# Searching crystals of space group R32 for a chosen band gap

The search covers 10 crystals of space group R32, looking for one with a band gap of 1.6 eV, within 0.1 eV. Each candidate is calculated separately with PBE in VASP.

Earlier calculations give the formation energy of each candidate, as listed below.

```
candidate  formation energy (eV/atom)
TiFeO3                        -2.1924
SrSc2TiO6                     -3.0930
NbRu11                        -0.0322
BaTiAl2O6                     -2.6927
CaTiAl2O6                     -2.8744
CaRu2SnO6                     -1.3855
GaInS3                        -0.4825
Zn5Pb                          0.1461
LaGa2BO6                      -2.0179
Sc2TiAlO6                     -3.0013
```

A pattern from earlier results for crystals of space group R32 helps here: those whose formation energy is higher mostly have a band gap that is smaller. We begin with NbRu11. Its band gap comes out as 0.0 eV. The result lies below the target. We move to a crystal with a lower formation energy, TiFeO3 (-2.1924 eV/atom), and get 0.0 eV. The value is below the target, so the next choice is SrSc2TiO6, with a lower formation energy of -3.0930 eV/atom, and it gives 2.2 eV. A straight-line estimate from the last two runs calls for a formation energy of around -2.8474 eV/atom. Next comes CaTiAl2O6, the nearest remaining candidate at -2.8744 eV/atom, which gives 2.2 eV. That is too high, so the next candidate should have a higher formation energy: BaTiAl2O6, at -2.6927 eV/atom. It gives 1.6 eV. The value lies within the tolerance, which makes this crystal the answer to the search.